**The mean nearest-neighbour distance of SiGe (I-4m2) as a function of strain along [110] under uniaxial stress, and where it meets the target**

We want to find the strain along [110] under uniaxial stress at which SiGe (I-4m2) has a mean nearest-neighbour distance of 2.393 Å, within 0.001 Å. The runs are done with Tersoff, using LAMMPS 22 Jul 2025. The calculations are limited to a fixed set of settings, namely 0, +1, +2 and +3 %, and no values in between are available.

We begin at +2 % and obtain 2.396 Å. The value so far is too high. Since stretching a crystal usually moves its atoms apart, the next setting should lie on the side this indicates, and so we take 0 %, which gives 2.389 Å. A linear estimate from the last two runs puts the target at roughly +1.1 %. The nearest setting is +1 %, which gives 2.393 Å. This result is within the tolerance, so the search is finished.

The following table gathers the runs from the preceding steps, kept in their original order.

```
strain (%)	mean nearest-neighbour distance (Å)
2	2.396
0	2.389
1	2.393
```